**Matching a target effective electron mass within crystals that contain cadmium**

Find one of 12 crystals that contain cadmium whose effective electron mass is 0.25 mₑ, within 0.01 mₑ. You compute the candidates one after another using LDA in VASP. The crystal structures were relaxed with PBEsol before these calculations.

Previous calculations supply the band gap of all candidates, listed below.

\begin{tabular}{lrr}
\hline
candidate & structure & band gap (eV) \\
\hline
Cd2GeSnO6 & R3 & 0.87 \\
ZnCdSiO4 & I2\_12\_12\_1 & 2.09 \\
ZnBe3Cd2Te3Se3 & P31m & 1.20 \\
MgZnCd2S4 & Pm & 1.54 \\
ZnCd3Te4 & P3m1 & 0.58 \\
ThCdSe3 & Cmcm & 0.73 \\
Cd5Te4Se & I-4 & 0.50 \\
ZnCdGe4O10 & Amm2 & 0.99 \\
MgZn2CdSi2O8 & C2 & 2.57 \\
MgCdGeSnO6 & R3 & 1.61 \\
Ta2CdO6 & P4\_2/mnm & 2.68 \\
Li2CdSnS4 & Pmn2\_1 & 1.84 \\
\hline
\end{tabular}

We pick candidates with a simple rule that holds for crystals that contain cadmium: a larger band gap usually comes with a larger effective electron mass. For ZnCd3Te4, the first candidate, you obtain 0.06 mₑ. That is too low, so the next candidate has a larger band gap: ZnCdGe4O10, with 0.99 eV. It gives 0.21 mₑ. From a linear estimate, the target sits at a band gap of about 1.10 eV. ZnBe3Cd2Te3Se3, with 1.20 eV, is the nearest candidate left and gives 0.14 mₑ. With ZnBe3Cd2Te3Se3, the value moves the wrong way. The band gap does not tell the whole story, so you keep searching. Since the value falls short of the target, MgZnCd2S4 comes next, with a larger band gap of 1.54 eV. It gives 0.16 mₑ. To raise the value, you take Li2CdSnS4, with a larger band gap (1.84 eV), and obtain 0.25 mₑ. The value is close enough to 0.25 mₑ, so this crystal is the answer.